### Picking one of the crystals that contain tin by its maximum zone-centre phonon frequency without LO shift

Task: which of 10 crystals that contain tin has a maximum zone-centre phonon frequency without LO shift of 157.3 cm⁻¹, within 20.0 cm⁻¹? We calculate the maximum zone-centre phonon frequency without LO shift with rev-vdW-DF2 in VASP, one candidate at a time.

We already know the mean nearest-neighbour distance of every candidate from earlier calculations:

| candidate | structure | mean nearest-neighbour distance (Å) |
|---|---|---|
| CaSnO2 | P4mm | 2.2155 |
| SnSe2 | CdI2 type | 2.7464 |
| SnTe2 | CdI2 type | 3.0701 |
| SnPb3O6 | R3 | 2.1616 |
| SnS2 | CdI2 type | 2.5945 |
| Al2CdSnO6 | P-3m1 | 1.9260 |
| ZnSnO3 | R3m | 2.0497 |
| BaSn2 | CdI2 type | 3.1386 |
| GeSnSeS | P2_1/m | 2.5614 |
| SnO2 | CdI2 type | 2.1164 |

This rule holds for crystals that contain tin in earlier results: if the mean nearest-neighbour distance is larger, the maximum zone-centre phonon frequency without LO shift is mostly lower. It guides the search. First we calculate SnPb3O6. Its maximum zone-centre phonon frequency without LO shift is 558.4 cm⁻¹. The result is too high. Next comes a crystal with a larger mean nearest-neighbour distance. We take SnTe2 (3.0701 Å) and get 138.7 cm⁻¹. This matches the target of 157.3 cm⁻¹. The search ends here.